### Finding the share of Ni replaced by Pt that gives AlNi3 (Cu3Au type) the wanted volume per atom

At which share of Ni replaced by Pt does the volume per atom of AlNi3 (Cu3Au type) come to 13.19 Å³, within 0.20 Å³? We answer this with PET-OMat-S calculations in UPET. The workflow supports runs at 0, 16.7, 50, 83.3 and 100 % and at no other settings.

The first run, at 83.3 %, gives 14.51 Å³. This is above the target, and one point is not enough to show which way to move. A second run at 100 % gives 15.04 Å³.

A linear estimate based on the last two runs gives about 42 %. The closest available choice is 50 %, which yields 13.26 Å³. This is close enough to the target of 13.19 Å³, and the search ends after three runs.